The task is to find the biaxial strain in the (0001) plane at which the density of ScAlO3 (R3c) reaches 4.039 g/cm³, within 0.010 g/cm³, using rigid-ion Morse calculations in LAMMPS 22 Jul 2025. Only the settings -1.5, 0, +1.5 and +3 % were available for the runs.

A first run is made at +1.5 % and gives 3.895 g/cm³. So far the result is too low, and because stretching a crystal usually lowers its density, the search moves to −1.5 %. There the calculation gives 4.039 g/cm³. This meets the target of 4.039 g/cm³: at −1.5 %, the value is 4.039 g/cm³, after two runs.